### Target Debye temperature of CaS (rock salt): determination of the required share of Ca replaced by Mg

The share of Ca replaced by Mg at which the Debye temperature of CaS (rock salt) reaches 454.57 K within 6.00 K is sought. It is determined by PET-OMAD-S calculations with UPET. Only 0, 25, 50, 75 and 100 % are supported as settings for new runs.

The calculation at 50 % yields 494.69 K. The value is too high. To find which way to go, a run at 25 % is made, giving 473.51 K. Linear estimation from the last two runs gives about 3 %. The run is made at 0 %, the closest available, with the result 453.54 K. This result lies within the tolerance of the target value, so no further runs were made.